Adjusting strain along [001] under uniaxial stress to reach a target volume per atom in Hg2TeSe (P-4m2)

The aim is to find the strain along [001] under uniaxial stress at which the volume per atom of Hg2TeSe (P-4m2) reaches 33.50 Å³, within 0.01 Å³, using PBE calculations in GPAW. Runs are possible only at the following settings: -4.5, -3, -1.5 and 0 %.

The first run, at 0 %, gives 33.68 Å³. So far the result is too high. It is known that stretching a crystal usually gives it more volume. Following this, the search moves to -3 % and obtains 33.49 Å³. With this result inside the tolerance, no further runs are needed.